### Finding the biaxial strain in the (0001) plane that gives Sc2GaIn2N5 (R3m) its desired minimum direct gap

At which biaxial strain in the (0001) plane does the minimum direct gap of Sc2GaIn2N5 (R3m) reach 1.386 eV, within 0.005 eV? Calculations with PBEsol in VASP 6.6.1 are used to answer this question. Calculations are available only at the following settings: -1, -0.5, 0, +0.5 and +1 %.

At 0 %, the starting point, the calculation returns 1.415 eV. Too high, then, though one run cannot tell which way to adjust. A second run at -1 % produces 1.357 eV. The two latest results, joined by a straight line, suggest about -0.50 %. At -0.5 %, the closest available value, the calculation gives 1.387 eV. The value is acceptably close to 1.386 eV, and no further runs are required.